## Biaxial strain in the (0001) plane needed for a given in-plane stress in CeH3C3O6 (R3m)

Which biaxial strain in the (0001) plane gives CeH3C3O6 (R3m) an in-plane stress of -2.34 GPa, to within 0.30 GPa? PBEsol runs in VASP settle this. The accessible settings are limited to -2, -1, +1 and +2 %.

First run: -1 %, giving -1.48 GPa.

The result so far is too high. As more stretching needs more tensile stress, the search moves to -2 %, which yields -3.04 GPa.

The target -2.34 GPa lies between the results of the neighbouring settings -2 % and -1 %, yet both miss the tolerance. Closest: -2 %, giving -3.04 GPa. Linear interpolation puts the target at about -1.6 %.